A target minimum optical phonon frequency of 361.79 cm⁻¹, with a tolerance of 1.00 cm⁻¹, is set for AlAs (zinc blende). The required biaxial strain in the (111) plane is located by calculations with PBEsol in VASP. Runs are restricted to -2, -1, +1 and +2 %.

The search is started at +1 %, where 346.25 cm⁻¹ is obtained. The value falls short of the target. Since the direction is not known from a single run, a second run is made at -1 %, giving 357.61 cm⁻¹. A straight-line estimate through the last two points gives about -1.7 %. The nearest available setting is -2 %, and it yields 362.22 cm⁻¹. This lies within the tolerance of the target, and the search is stopped here.